**Matching a set formation energy within crystals of space group P2_13**

We look among 9 crystals of space group P2_13 for one whose formation energy is -0.1433 eV/atom, to within 0.0300 eV/atom. Each candidate is calculated separately with PBEsol in SIESTA 5.4.2. The mean atomic mass is known for all candidates. Here it is:

| candidate | mean atomic mass (u) |
|---|---|
| NaBrO3 | 30.2 |
| NaO3F | 18.0 |
| MoGe | 84.3 |
| RuSi | 64.6 |
| NaClO3 | 21.3 |
| WGe | 128.2 |
| CrSi | 40.0 |
| NaIO3 | 39.6 |
| PtAsN | 94.7 |

Among crystals of space group P2_13, a higher mean atomic mass has mostly gone with a higher formation energy in earlier results, so the search uses that.

Starting with WGe, we get a formation energy of 0.1046 eV/atom.

Too high, so we go to a lower mean atomic mass: PtAsN (94.7 u), which gives -0.0844 eV/atom.

Join the last two results with a straight line and the target falls at a mean atomic mass near 84.3 u. We take MoGe, with 84.3 u, and get -0.1319 eV/atom.

That fits, so the search stops with this crystal after three runs.